The target is a mean nearest-neighbour distance of 2.5118 Å for TiVSi2 (Cmmm), within 0.0020 Å. The corresponding pressure is located by a sequence of PBE calculations in GPAW. Only the settings 0, 4, 8 and 12 GPa are accessible to the calculations.

At 12 GPa, the first calculation yields 2.4874 Å. The current value is too low. It is known that pressure usually brings the atoms closer together. The search therefore moves to 8 GPa, which yields 2.4993 Å.

Linear estimation from the last two results places the target near 3.8 GPa. The closest setting available is 4 GPa, where the value is 2.5125 Å. With this result inside the tolerance, the search ends.